**The minimum direct gap of crystals that contain rubidium: selection of a crystal with the wanted value**

The minimum direct gap is calculated with r2SCAN in GPAW for one candidate at a time, until one of 8 crystals that contain rubidium gives 7.06 eV within 0.20 eV. Values of formation energy already calculated for the candidates are collected in the following table.

\begin{tabular}{lrr}
\hline
candidate & structure & formation energy (eV/atom) \\
\hline
Rb2NbVO6 & Fm-3m & -2.4104 \\
CsRb2ScF6 & I4/m & -3.5159 \\
Rb2SnI6 & Fm-3m & -1.1851 \\
Rb2LuTlCl6 & P4/mmm & -2.0305 \\
CsRbPdIBr5 & Imm2 & -1.2568 \\
RbK2BiCl6 & Fm-3m & -1.7294 \\
RbAu3S2 & C2/m & -0.3848 \\
Rb4SiO4 & P-1 & -2.1219 \\
\hline
\end{tabular}

In choosing among the candidates, use is made of the observation that, for crystals that contain rubidium, a higher formation energy mostly goes with a smaller minimum direct gap.

The first candidate is Rb4SiO4, with a minimum direct gap of 3.29 eV. Since the value is too low, CsRb2ScF6 is calculated next for its lower formation energy of -3.5159 eV/atom. The result is 7.08 eV. This crystal is therefore the one that was sought, and the search ends.